This search determines the biaxial strain in the (0001) plane that brings the band gap of GaSe (P6_3/mmc) to 0.80 eV, within 0.02 eV. Calculations use PBE and are performed in Quantum ESPRESSO 7.5. Atomic positions and cell parameters were taken from a preceding PBE+D3(BJ) relaxation. Runs are available only at the following settings: -2.25, -1.5, -0.75 and 0 %.

The first run is made at −2.25 % and gives 1.18 eV. First run: boundary setting, value too high. Consequently only one direction is open. The next run, with −1.5 %, returns 1.12 eV. The change was in the right direction but too small. Continuing to 0 % gives 0.81 eV. The search is terminated: the tolerance is satisfied after three runs.